Runs in the unnamed code with PBE are used to find the isotropic strain at which the band gap of ZnS (zinc blende) comes to 2.24 eV, to within 0.03 eV. Calculations are limited to -5.42, -2.27, -1.06 and 0 %.

First run at 0 %: the result is 2.01 eV. The first run used the setting at one end of the range, and its value was too low. Only settings on one side remain, so −1.06 % is next. It gives 2.15 eV. A straight line through the two latest points meets the target at roughly −1.7 %. Next is −2.27 %, the nearest available, giving 2.31 eV. No setting meets the tolerance. The target of 2.24 eV lies between the results for −2.27 % and −1.06 %, which are neighbouring settings, but neither is close enough. The nearer is −2.27 %, at 2.31 eV. A straight line between the two results reaches 2.24 eV at about −1.7 %.